### Reaching a chosen density in Si3N4 (P6_3/m) by adjusting biaxial strain in the (10-10) plane

For Si3N4 (P6_3/m), we search for the biaxial strain in the (10-10) plane that yields a density of 3.216 g/cm³, allowing a deviation of 0.008 g/cm³. Each trial is a calculation with PBE in VASP 6.6.1. For this question we are restricted to runs at -2, -1, 0, +1 and +2 %.

At 0 %, the initial run gives a value of 3.134 g/cm³.

The result up to this point is too low. It is known that stretching a crystal usually lowers its density, so the setting has to be shifted accordingly, and with -2 % the calculation gives 3.217 g/cm³.

This meets the target of 3.216 g/cm³ within the tolerance, and so the search is finished.